This entry seeks the pressure at which Mn3Ni7PdPt (Pmmm) has a volume per atom of 12.078 Å³. A deviation of 0.020 Å³ is accepted. The runs use PET-OMat-S in UPET 0.3.1. Only the settings 0, 1.5, 3 and 6 GPa are available for runs.

A first calculation at 0 GPa yields 12.171 Å³. It is known that pressure lowers the volume per atom. The value reached so far is too high. The next run therefore uses 3 GPa. Its result is 11.961 Å³. The last two runs define a straight line. It meets the target at about 1.3 GPa. At 1.5 GPa, the nearest setting, the value is 12.065 Å³. The result at 1.5 GPa is 12.065 Å³. This satisfies the target of 12.078 Å³. The search took three runs.